The search covers 8 crystals of space group R-3m, looking for a density of 7.68 g/cm³ within 0.30 g/cm³, and each candidate is calculated individually with PBEsol in VASP. The table below gives the mean atomic mass of each candidate, which is already available.

```
candidate  mean atomic mass (u)
CoNi2Pt                   92.85
TaMoC2                    75.23
Nb3V2N5                   45.06
KYO2                      40.00
ZnPt                     130.23
La2Zn17                   73.12
MgHfN2                    57.70
Ir                       192.22
```

Since earlier results for crystals of space group R-3m show that a higher mean atomic mass mostly comes with a higher density, that relation is used to decide which candidate to try.

The first candidate is CoNi2Pt, and its density comes out at 12.97 g/cm³.

That is too high, so the next candidate should have a mean atomic mass that is lower: Nb3V2N5, with 45.06 u. It gives 7.71 g/cm³.

That matches the target of 7.68 g/cm³, and the search ends after two runs.